This search looked among 17 crystals that contain cerium for one with a maximum zone-centre phonon frequency without LO shift of 689.7 cm⁻¹, within 20.0 cm⁻¹. Candidates were calculated one after another using SevenNet-l3i5 in SevenNet 0.13.0. Values of the mean nearest-neighbour distance were available from earlier calculations for all candidates. They are collected in the table below.

```
candidate	mean nearest-neighbour distance (Å)
LaCeTa2S2 (P4mm)	2.78
LaCeTa2Se2 (P4mm)	2.89
CeAl2Ir2 (I4/mmm)	2.63
CeNO4 (I4_1/amd)	1.59
Ba2CeNbO6 (P4/mmm)	2.27
BaCeO2F2 (R3m)	2.36
SrCePdO4 (I4mm)	2.13
Ce2AlRuO6 (P4/mmm)	2.06
KCeRu2O6 (P4/mmm)	2.12
CeN (rock salt)	2.52
CeS (rock salt)	2.84
Ce3ZrO8 (C2/m)	2.29
CeAl2PbO6 (R32)	2.02
Ce2SnO6 (P-3m1)	2.28
Ce3ZrO8 (P4/mmm)	2.32
CeC (rock salt)	2.60
CeAl4 (I4/mmm)	2.71
```

Among crystals that contain cerium, a larger mean nearest-neighbour distance mostly went with a lower maximum zone-centre phonon frequency without LO shift in earlier results, and the search made use of this.

The search started from SrCePdO4, which gave 644.6 cm⁻¹. Since the value was too low, Ce2AlRuO6 was calculated next, as its mean nearest-neighbour distance of 2.06 Å was smaller. The result was 680.2 cm⁻¹. The search ended here, since this crystal was the one being looked for.